This section searches 11 sheets that contain iodine for one with a band gap of 2.051 eV, to within 0.080 eV. Candidates are calculated one at a time with rev-vdW-DF2 in VASP.

For each candidate, the mean nearest-neighbour distance is already known from earlier calculations. These values are listed below.

```
candidate	form	mean nearest-neighbour distance (Å)
NiIBr	2 layers	2.61
GeIBr	single layer	2.90
FeCoPI	3 layers	2.25
TiMnI6	single layer	2.77
Sn2SbS2I3	2 layers	2.77
GeI2	2 layers	3.02
Fe2AsI	3 layers	2.48
ZrI2	2 layers	2.93
TlAuI4	single layer	2.82
FeCuI4	2 layers	2.73
TiAsI	single layer	2.63
```

For sheets that contain iodine, it is known from earlier results that the mean nearest-neighbour distance and the band gap mostly rise together: those with a larger mean nearest-neighbour distance tend to have a larger band gap. This served as a guide in choosing. The first candidate is FeCoPI, and its band gap comes out as 0.000 eV. Since the result lies below the target, the next candidate should have a larger mean nearest-neighbour distance. This is TlAuI4, with 2.82 Å, and its calculation gives 0.696 eV. The value falls short of the target, and the search therefore moves to a larger mean nearest-neighbour distance. For GeI2, with a mean nearest-neighbour distance of 3.02 Å, the result is 2.037 eV. With this result the search is complete: this crystal is the one that was looked for, and it took three runs to find it.